The question for this entry: at which biaxial strain in the (100) plane does the mean nearest-neighbour distance of Ga2SbAs (Pmm2) reach 2.5660 Å, within 0.0030 Å? We answer it with MACE-MPA-0 calculations in MACE. Calculations can be done at -2.4, -1.2, 0, +1.2 and +2.4 %, and at no other setting.

At 0 % the result is 2.5494 Å. The value so far is too low. Since stretching a crystal usually moves its atoms apart, the next setting to try is +2.4 %, which gives 2.5820 Å. Fitting a straight line to the last two runs gives an estimate of about +1.2 %. We take +1.2 %, as close as we can get, and obtain 2.5656 Å. That is close enough to 2.5660 Å to count, so the search ends after three runs.

To keep the record complete, every run described above appears in the table below, earliest first.

```
strain (%),mean nearest-neighbour distance (Å)
0,2.5494
2.4,2.5820
1.2,2.5656
```